Screening crystals that contain indium for a target Debye temperature

Among 8 crystals that contain indium, one with a Debye temperature of 474.3 K, within 10.0 K, is sought. Candidates are calculated one at a time with PBEsol in VASP. For each candidate, the mean nearest-neighbour distance from earlier calculations is as follows.

| candidate | structure | mean nearest-neighbour distance (Å) |
|---|---|---|
| Al2InCuO4 | P-6m2 | 1.938 |
| ZnInCdCuS4 | I-4 | 2.346 |
| LuIn2Si | P4/mmm | 2.984 |
| AlGaIn2Sb4 | I-4 | 2.698 |
| YGa2InO6 | R3 | 2.001 |
| ScAl2In | P4/mmm | 2.964 |
| Al2In2SbP3 | Pm | 2.473 |
| YGaIn2O6 | P-6m2 | 2.079 |

Among crystals that contain indium, those with a larger mean nearest-neighbour distance have mostly had a lower Debye temperature in earlier results, and the choice of candidates follows this.

For Al2In2SbP3, the first candidate, the Debye temperature is 312.2 K. The result is too low, so YGa2InO6 follows, with a smaller mean nearest-neighbour distance of 2.001 Å. It yields 481.1 K. With the result inside the tolerance of the target, this crystal is the one sought. The search took two runs.